The task is to find, among 15 crystals of space group Amm2, a crystal with a maximum zone-centre phonon frequency without LO shift of 380.45 cm⁻¹, within 30.00 cm⁻¹. The maximum zone-centre phonon frequency without LO shift is computed for one candidate after another, using SevenNet-0 in SevenNet. The table lists the mean nearest-neighbour distance of each candidate. These values come from earlier calculations.

| candidate | mean nearest-neighbour distance (Å) |
|---|---|
| YTaPt2 | 2.76 |
| KYCu2O4 | 2.01 |
| KLaTi2O6 | 2.07 |
| BaCaSn2O6 | 2.17 |
| Ba3CdO4 | 2.51 |
| ZnBe3O4 | 1.67 |
| Nb3Mo2C2N3 | 2.22 |
| Al3B5C | 1.84 |
| Li2NbVO6 | 1.85 |
| MgZnSi4O10 | 1.75 |
| KYZr2O6 | 2.17 |
| KZr2FeO6 | 2.09 |
| ZrHf2SnO8 | 2.06 |
| ZrHf3Se8 | 2.73 |
| Nb2VRu3Si3 | 2.50 |

Among crystals of space group Amm2, a larger mean nearest-neighbour distance mostly goes with a lower maximum zone-centre phonon frequency without LO shift. This is known from earlier results. It helps us choose the next candidate.

A first calculation for YTaPt2 yields a maximum zone-centre phonon frequency without LO shift of 169.34 cm⁻¹. The result falls short of the target. The next candidate should have a smaller mean nearest-neighbour distance. We take Nb2VRu3Si3, whose mean nearest-neighbour distance is 2.50 Å, and obtain 438.09 cm⁻¹. We draw a straight line through the last two results. It reaches the target near a mean nearest-neighbour distance of 2.56 Å. The closest candidate left is Ba3CdO4 (2.51 Å), which gives 366.19 cm⁻¹. The value matches the target within the tolerance. This crystal is the one sought, found after three runs.